The goal is a volume per atom of 17.736 Å³, within 0.090 Å³, for MoS2 (P6_3/mmc). The setting to adjust is the biaxial strain in the (0001) plane, and each run uses rev-vdW-DF2 in Quantum ESPRESSO 7.5. Keep in mind that calculations are possible at -1.5, 0, +1.5 and +3 % only.

The search begins at −1.5 %, which gives 17.483 Å³. So far the result is too low, and it is known that stretching a crystal usually gives it more volume. The search therefore continues with +1.5 % and obtains 18.342 Å³. The last two runs, joined by a straight line, point to about −0.6 %. At 0 %, the nearest setting available, the result is 17.908 Å³. Between the neighbouring settings −1.5 % and 0 %, the results bracket 17.736 Å³, yet both miss the tolerance. Of the two, 0 % comes closest with 17.908 Å³. Interpolating linearly, the target would be reached near −0.6 %.

The table below lists every run described above, in the order in which they were made.

| strain (%) | volume per atom (Å³) |
|---|---|
| −1.5 | 17.483 |
| 1.5 | 18.342 |
| 0 | 17.908 |